For Cd5HgTe3S3 (P3m1), the biaxial strain in the (11-20) plane is varied until the mean nearest-neighbour distance comes to 2.6686 Å within 0.0010 Å, with each run calculated by PBE in CP2K. The available settings are -1, 0, +1 and +2 %, and runs at settings in between are not possible.

At 0 %, the first result is 2.6616 Å. Our value at this stage is too low, and stretching a crystal usually moves its atoms apart. The next setting is therefore +1 %, with a result of 2.6688 Å. With this result inside the tolerance, no further runs are needed. By interpolation, the value would be exactly 2.6686 Å at about +0.97 %.